This brief searches 15 lanthanum-doped crystals that contain oxygen for a change in volume per atom of 2.04 % within 0.20 %. Candidates are calculated one by one with PBEsol in VASP. Earlier calculations supply the distance to the site's neighbours for the candidates, tabulated here.

| candidate | crystal structure | defect | mean distance to neighbours (Å) |
|---|---|---|---|
| Ba2CuHgO4 | P4/mmm | La-doped, cell of 32 atoms | 2.579 |
| BaSrNiWO6 | F-43m | La-doped, cell of 40 atoms | 2.731 |
| GdBi2IO4 | P4/mmm | La-doped, cell of 32 atoms | 2.476 |
| ZrHf3O8 | Amm2 | La-doped, cell of 24 atoms | 2.398 |
| SrHfO3 | I4/mcm | La-doped, cell of 30 atoms | 2.682 |
| ZrO2 | P4_2/nmc | La-doped, cell of 24 atoms | 2.380 |
| Sr3AlO4F | I4/mcm | La-doped, cell of 36 atoms | 2.783 |
| Sr5CdO6 | Pmmm | La-doped, cell of 24 atoms | 2.452 |
| CdO | wurtzite | La-doped, cell of 36 atoms | 2.293 |
| Zr3HfO8 | Amm2 | La-doped, cell of 24 atoms | 2.392 |
| SrTiO3 | cubic perovskite | La-doped, cell of 40 atoms | 2.707 |
| Sr2TiNbO6 | I4/m | La-doped, cell of 30 atoms | 2.773 |
| BaSrZrGeO6 | F-43m | La-doped, cell of 40 atoms | 2.750 |
| Ba2ScNbO6 | Fm-3m | La-doped, cell of 40 atoms | 2.289 |
| YTaO4 | P2/c | La-doped, cell of 24 atoms | 2.449 |

In lanthanum-doped crystals that contain oxygen, as earlier results show, a smaller change in volume per atom mostly accompanies a larger distance to the site's neighbours. The search uses this as a guide. First comes La-doped Ba2ScNbO6. Its change in volume per atom is 4.03 %. As the value is above the target, La-doped Sr5CdO6 is chosen next for its larger distance to the site's neighbours of 2.452 Å. It yields 2.49 %. The straight line through the two latest results meets the target at a distance to the site's neighbours near 2.500 Å. The next candidate, La-doped GdBi2IO4 (2.476 Å), returns 1.10 %. Search closed without a match. On the results so far and the rule guiding the search, the wanted crystal should have a distance to the site's neighbours between 2.452 Å and 2.476 Å, but none of the untried candidates falls within that range. The nearest result was that of La-doped Sr5CdO6, at 2.49 %.